## Finding a crystal of the required Young's modulus among crystals of space group P2/m

The question is which of 11 crystals of space group P2/m has a Young's modulus of 44.55 GPa, to within 10.00 GPa. The Young's modulus is calculated for one candidate at a time with MACE-MPA-0+D3(BJ) in MACE 0.3.16. For each candidate, the formation energy from previous calculations is listed below.

| candidate | formation energy (eV/atom) |
|---|---|
| MgZnI4 | −1.1009 |
| AgAsH4O4 | −0.8794 |
| Bi2SeS2 | −0.4796 |
| Mg4TiSnO8 | −2.7622 |
| BaSrP4O12 | −2.4963 |
| ZnCdH4O4 | −1.2649 |
| Sc2AlInN4 | −1.2919 |
| GaInCu2O4 | −1.3525 |
| TlCu7O4 | −0.4113 |
| HfSi2GeO8 | −2.7778 |
| MgZnH4O4 | −1.6344 |

As a guide: in earlier results for crystals of space group P2/m, a higher formation energy usually came with a lower Young's modulus.

The calculation for Sc2AlInN4, the first candidate, gives 342.15 GPa. That is too high, so a crystal with a higher formation energy is next: TlCu7O4, whose formation energy is −0.4113 eV/atom. It gives 31.95 GPa. By a linear estimate the target sits at a formation energy of about −0.4471 eV/atom, so the next candidate is Bi2SeS2, with −0.4796 eV/atom, the nearest of those left. Result: 45.87 GPa. That is the one. Three runs in all.